Looking among crystals of four elements for one with the wanted maximum zone-centre phonon frequency without LO shift

Using r2SCAN in the unnamed plane-wave code, the maximum zone-centre phonon frequency without LO shift of 9 crystals of four elements is calculated one at a time until one comes to 771.51 cm⁻¹, within 20.00 cm⁻¹.

For reference, these are the volumes per atom of the candidates, known from earlier calculations:

| candidate | volume per atom (Å³) |
|---|---|
| LuYAl2O6 (Imm2) | 10.0 |
| ZnGa2GeN4 (I-42m) | 11.3 |
| Ba2HfTiO6 (P4/mmm) | 13.7 |
| ZnCu2PbSe4 (I-42m) | 23.9 |
| BaCaTi2O6 (Amm2) | 12.3 |
| CuIrWMo (Pmm2) | 14.3 |
| InAuPdSb (P3m1) | 21.4 |
| Al5SbAsP3 (R3m) | 22.6 |
| BeAl2SiAs4 (I-42m) | 20.9 |

Earlier results for crystals of four elements show that those with a larger volume per atom mostly have a lower maximum zone-centre phonon frequency without LO shift, so I used that to guide the choice. First came ZnCu2PbSe4. Its maximum zone-centre phonon frequency without LO shift came out at 218.68 cm⁻¹. The result lies below the target. The next candidate was BaCaTi2O6, with a smaller volume per atom of 12.3 Å³, and it gave 766.56 cm⁻¹. Since that is close enough to 771.51 cm⁻¹, this crystal is the one the search was meant to find, and the search ends after two runs.